Locating the strain along [0001] under uniaxial stress at which Mg2Ti3O8 (P6_3mc) reached the desired volume per atom

The search concerned Mg2Ti3O8 (P6_3mc): at which strain along [0001] under uniaxial stress would its volume per atom be 11.26 Å³, within 0.01 Å³? It was carried out with SevenNet-l3i5 in SevenNet. Only the settings -1.5, -0.75, 0, +0.75 and +1.5 % were open to calculation.

A first run was made at 0 %. It gave 11.20 Å³. The value obtained so far was too low. Since stretching a crystal usually gives it more volume, the next run used +1.5 %, which gave 11.31 Å³. The last two runs, joined by a straight line, pointed to about +0.82 %. The next run was therefore made at +0.75 %, the nearest setting available, and gave 11.26 Å³. This lay within the tolerance of the target, and the search ended there after three runs.